We want to find the pressure at which Co2Ir (CdI2 type) has a net spin moment per atom of 1.02 μB, give or take 0.01 μB. To get there we run PBE calculations in FLEUR. These calculations use structures that were relaxed with a different method, PBEsol. Keep in mind that runs are possible only at 0, 5, 10 and 20 GPa, and at no other setting.

Starting at 5 GPa, we get 1.10 μB. That is too high, and from one run we can't tell which way to go. So we try 20 GPa as well, which gives 1.01 μB. That falls within the tolerance, so we are done.